Which pressure gives Pb3Te2Se (P-3m1) a lattice parameter c of 11.0005 Å, within 0.0100 Å? We answer this with PET-OMat-S calculations in UPET. Here the calculation accepts only a few settings, namely 0, 1, 2 and 3 GPa.

We start with 0 GPa and obtain 11.1945 Å. The value so far is too high. Since pressure usually shortens the lattice parameters, we move to 1 GPa, which gives 11.0928 Å. A straight line through the last two runs reaches the target at about 1.9 GPa. The nearest available setting is 2 GPa, which gives 11.0070 Å. This result meets the target within the tolerance, and the search ends.